Target density: candidates among crystals of space group P3m1

Which of 11 crystals of space group P3m1 has a density of 7.505 g/cm³, within 0.200 g/cm³? We calculate the density one candidate at a time with PBEsol in GPAW. The table below lists the mean atomic mass of each candidate, which is already known:

```
candidate  mean atomic mass (u)
Hg4Se3S                   133.9
Ni4Au5Sn3                 131.3
Si8Ge3Sn                   46.8
CoNiSeS                    57.2
BeGeBi2                   124.9
CdHg2Te3                  149.4
InSn                      116.8
GaInAs2                    83.6
VMo2SiC4                   39.9
MgZn2CdS4                  49.5
Mg4TeSe3                   57.7
```

Earlier results for crystals of space group P3m1 show that those with a higher mean atomic mass mostly have a higher density. This guides the choice of candidates. First, CoNiSeS: the result is 7.072 g/cm³. Since the value is below the target, we turn to Mg4TeSe3, with a higher mean atomic mass of 57.7 u. It returns 3.447 g/cm³. Mg4TeSe3 did not follow the expected trend: its result lies further from the target. Other factors besides the mean atomic mass matter, and the search continues. To raise the value, the next candidate has a higher mean atomic mass. This is InSn at 116.8 u, giving 7.494 g/cm³. With this, the crystal that was looked for is found.